## Searching among crystals of space group R3m that contain nitrogen for a given volume per atom

The task is to find, among 13 crystals of space group R3m that contain nitrogen, one whose volume per atom is 10.2 Å³ within 0.5 Å³. Candidates are calculated one by one with PET-MAD-S 1.6, using UPET. Already available for all candidates is the mean atomic mass, listed in the following table.

| candidate | mean atomic mass (u) |
|---|---|
| Si4GeSnN8 | 29.7 |
| GaInN2 | 53.1 |
| HfTi2Nb2N5 | 53.0 |
| ZrHfCN | 73.9 |
| Sc4In3N7 | 44.5 |
| ZrHfSiN | 78.0 |
| AgCSN | 41.5 |
| TiNb4C2N3 | 48.6 |
| Al3Ga4As4N3 | 50.1 |
| YScAl2N4 | 30.5 |
| ZrHfGeN | 89.1 |
| In4As2PN | 81.8 |
| In5Sb3PN | 98.4 |

Within crystals of space group R3m that contain nitrogen, earlier results show the volume per atom mostly rising as the mean atomic mass does, so that a higher mean atomic mass points to a larger volume per atom. This guides the selection.

We begin with AgCSN, which gives 23.0 Å³. Being too high, the value points to a lower mean atomic mass. Accordingly, Si4GeSnN8 (29.7 u) is calculated next, giving 9.3 Å³. A linear estimate from the two latest results places the target near a mean atomic mass of 30.5 u. Among the remaining candidates, YScAl2N4 (30.5 u) is closest, and its result is 10.6 Å³. That matches the target of 10.2 Å³ within the tolerance, so this is the crystal that was looked for.